**Finding the pressure at which Zn4PbSe5 (I4/mmm) reaches a target density**

Target: a density of 6.6 g/cm³ ± 0.1 g/cm³ for Zn4PbSe5 (I4/mmm). Runs with MACE-MPA-0 in MACE vary the pressure until the target is met. Runs are possible only at 0, 2, 4 and 6 GPa.

A run at 4 GPa opens the search with 7.0 g/cm³. The value so far is too high. Since pressure raises the density, the next run uses 0 GPa. It gives 6.6 g/cm³. This meets the target of 6.6 g/cm³ within the tolerance, and the search stops.